The task is to find the share of In replaced by Ga that brings the band gap of ScInN2 (P3m1) to 2.087 eV. A deviation of up to 0.030 eV is accepted. We use PBE in the unnamed code. The calculations can be done at 0, 33.3, 66.7 and 100 % only.

The first run, at 66.7 %, gives 1.778 eV.
The result falls short of the target. We need a second point to find the direction. At 100 % we get 2.074 eV.
This matches the target within the tolerance, so the search ends after two runs.